The search covers 10 crystals of three elements. Goal: an effective hole mass of 1.7 mₑ, within 0.1 mₑ. Each candidate is run separately with PBE in CP2K. Structures come from an earlier relaxation with PBEsol. Earlier calculations give the band gap of each candidate:

```
candidate,structure,band gap (eV)
SnSiO4,P321,2.31
Sc2GeS4,I-4m2,0.31
Li7VO6,R3,1.87
Li8SO3,P-42m,2.59
Li2HCl,R-3m,4.12
Si2PbN4,P2_1/m,1.12
Ga2AsP,P-4m2,1.06
Si7GeC8,R3m,1.72
B3Sb2As,Imm2,0.73
Al2Ga3P5,R3m,1.57
```

Among crystals of three elements, those with a larger band gap mostly have a larger effective hole mass, according to earlier results. The choice follows that.

First up: Sc2GeS4. Result: 0.2 mₑ.

Below target, so Li8SO3 is chosen for its larger band gap of 2.59 eV. It yields 1.6 mₑ.

The search ends here, after two runs. This crystal is the one sought.